We now ask which of 9 crystals that contain selenium has an effective hole mass of 0.191 mₑ, within 0.010 mₑ. The effective hole mass is calculated with optB88-vdW in SIESTA, one candidate at a time. The crystal structures used here had been relaxed beforehand with r2SCAN. The following table gives the band gap for each candidate, as obtained in earlier calculations.

| candidate | band gap (eV) |
|---|---|
| Ba4Y2ScAlSe10 (Cm) | 1.640 |
| Mg3CdSeS3 (Amm2) | 2.130 |
| MgCdHg2SeS3 (Pm) | 0.458 |
| Ba4Y2ScSbSe10 (Cm) | 1.243 |
| Zn3TeSeS (Imm2) | 1.201 |
| Cd3TeSeS (Imm2) | 0.508 |
| Ba4Y2ScInSe10 (Cm) | 1.508 |
| Mg2CdHgSeS3 (Amm2) | 1.367 |
| Ba4Y2ScGaSe10 (Cm) | 1.189 |

The choice is guided by what earlier results show for crystals that contain selenium. Within this group, a larger band gap mostly comes with a larger effective hole mass. The first candidate is Ba4Y2ScSbSe10, and its effective hole mass comes out as 2.200 mₑ. That lies above the target, so we look for a smaller band gap. The choice is MgCdHg2SeS3, whose band gap is 0.458 eV, and the result is 0.192 mₑ. This crystal is the one we were looking for, so the search ends here.